At which pressure does the mean nearest-neighbour distance of Pt3Sn (Cu3Au type) reach 2.825 Å, within 0.002 Å? Calculations with r2SCAN in GPAW 26.7.0 answer this. Calculations can be run only at the settings 0, 2.5, 5 and 7.5 GPa, so the answer has to be taken from among these values.

A first run is made at 0 GPa. It gives 2.851 Å. Here the value is too high, and pressure usually brings the atoms closer together. This points to 5 GPa as the next setting, which yields 2.831 Å. A straight line through the last two runs reaches the target at about 6.5 GPa. The nearest available setting is 7.5 GPa, which gives 2.821 Å. Between 5 GPa and 7.5 GPa, two neighbouring settings, the result passes the target of 2.825 Å, yet neither run lands within the tolerance. The best available setting is 7.5 GPa, which gives 2.821 Å. Joining the two results with a straight line suggests about 6.5 GPa.